### A search over the pressure for a target change in volume per atom in HfMoN2 (P-6m2)

The question here is at which pressure the change in volume per atom of HfMoN2 (P-6m2) reaches −2.1 %, within 0.2 %. Calculations with PBEsol in VASP 6.6.1 answer it. Since the calculations can only be done at 3, 6, 9 and 12 GPa, the question really comes down to which of these settings gets closest.

At 9 GPa, the starting point, the result is −2.7 %.

Since the result falls short and one run says nothing about the direction, the next step is simply a test at 6 GPa. That gives −1.8 %. No setting hits the target. The results for 6 GPa and 9 GPa, which are neighbours in the range, bracket −2.1 %, but neither is within the tolerance. The closer of the two is 6 GPa, at −1.8 %. A straight line between them reaches −2.1 % at about 7.0 GPa.